A target elastic constant C13 of 37 GPa for InTlSe2 (I4/mcm), within 1 GPa, is approached by varying the pressure, with each run computed using PBEsol in VASP 6.6.1. The accessible settings were limited to 0, 1.5, 3, 4.5 and 6 GPa, and no intermediate values were considered.

The first run, at 0 GPa, gives 18 GPa. The value from the first run at an extreme setting was found to be too low, which left settings on one side only. 1.5 GPa was taken next and gave 24 GPa. A straight line through the last two runs reaches the target at about 4.8 GPa. The nearest available setting, 4.5 GPa, gives 37 GPa. The target of 37 GPa is thus met within the tolerance, and no further runs were required.